I wanted to find, among 10 crystals of space group P1, one with a minimum optical phonon frequency of 57 cm⁻¹ give or take 2 cm⁻¹. Each candidate was calculated in turn with MACE-MPA-0 in MACE. The table below lists the mean nearest-neighbour distance of every candidate, as known from earlier calculations.

| candidate | mean nearest-neighbour distance (Å) |
|---|---|
| Si3GeP4SeO | 2.103 |
| ZrSi2GeN4O2 | 1.727 |
| HfW3Se8 | 2.527 |
| Na7AgB4O10 | 1.741 |
| La3Y3TaNbS14 | 2.566 |
| SiGe3Sn4N8 | 1.897 |
| Si2GePbN4O2 | 1.745 |
| Li2In2SiGe3O12 | 1.794 |
| ScTiInSiO7 | 1.798 |
| Li2Ga2SiGe3O12 | 1.774 |

In earlier results for crystals of space group P1, the ones with a larger mean nearest-neighbour distance mostly had a lower minimum optical phonon frequency, which is what I used here.

1. First I calculated La3Y3TaNbS14 and got 36 cm⁻¹.
2. To bring the value up, HfW3Se8 is chosen for its smaller mean nearest-neighbour distance (2.527 Å). Result: 58 cm⁻¹.

So this crystal is the answer, after two runs.